The density of Ba2Na2H3F3 (P-4m2) should come to 4.552 g/cm³, within 0.040 g/cm³. Runs with PBEsol in VASP search for the pressure that gives it. The only available settings are 0, 3, 6 and 12 GPa.

First run at 0 GPa: 4.269 g/cm³.
Pressure raises the density. With the current value too low, the next setting is 6 GPa, which yields 4.753 g/cm³.
The linear estimate from the last two runs is about 3.5 GPa, so the next run is at 3 GPa, the nearest setting: 4.536 g/cm³.
This is within tolerance of the target, so the search ends.